## Which biaxial strain in the (001) plane gives Mn3Si (Fm-3m) the maximum atomic spin moment we want?

Using MVS in VASP 6.6.1, I look for the biaxial strain in the (001) plane at which the maximum atomic spin moment of Mn3Si (Fm-3m) equals 2.58 μB, within 0.01 μB. Before these calculations, I relaxed the crystal structures with a different method, PBEsol. You can choose among -0.5, 0, +0.5 and +1 %, since these are the settings at which runs can be done.

My first run, at 0 %, gives 2.60 μB. Since the result is too high and one run shows no direction, I add a run at +0.5 %. It gives 2.63 μB.

Drawing a straight line through the last two results, I expect the target near -0.33 %. I run the closest available setting, -0.5 %, and get 2.58 μB. Close enough: the search finishes here, after three runs in total.